Finding the biaxial strain in the (10-10) plane at which AlInO3 (P6_3/mmc) reaches a set minimum direct gap

For AlInO3 (P6_3/mmc) I look for the biaxial strain in the (10-10) plane that brings the minimum direct gap to 2.64 eV, give or take 0.01 eV, using LDA in VASP. The settings available to me are -1, 0, +1 and +2 %, and no others.

Starting point: 0 %, giving 2.81 eV.
That is too high, and one run does not tell me which way to move, so I try +1 % next. It gives 2.72 eV.
From a straight line through the last two runs the target should lie at about +1.9 %. At +2 %, the closest I can use, I get 2.64 eV.
The result matches the target of 2.64 eV closely enough, so I end the search.